**Target band gap in crystals of space group C222**

This search looks for a band gap of 4.6 eV, within 0.2 eV, among 10 crystals of space group C222. Each candidate is calculated in turn, using optB88-vdW in CP2K 2026.2. The table lists the mean nearest-neighbour distance of each candidate from earlier calculations.

| candidate | mean nearest-neighbour distance (Å) |
|---|---|
| W2MoSi6 | 2.58 |
| Ti3GeO8 | 1.93 |
| Si2SnO6 | 1.66 |
| HfTi3O8 | 1.95 |
| TiSi2O6 | 1.65 |
| TaNb2Ge6 | 2.71 |
| Si2GeO6 | 1.63 |
| Ta2NbGe6 | 2.70 |
| ZrTi3O8 | 1.95 |
| ZrTi2TaSi4Ge4 | 2.63 |

Earlier results for crystals of space group C222 show that those with a larger mean nearest-neighbour distance mostly have a smaller band gap. This guides the choice.

1. Candidate 1 is ZrTi2TaSi4Ge4, with a result of 0.0 eV.
2. This is too low. So a crystal with a smaller mean nearest-neighbour distance is next: Si2GeO6, with 1.63 Å. It gives 4.5 eV.

This is the crystal the search looked for.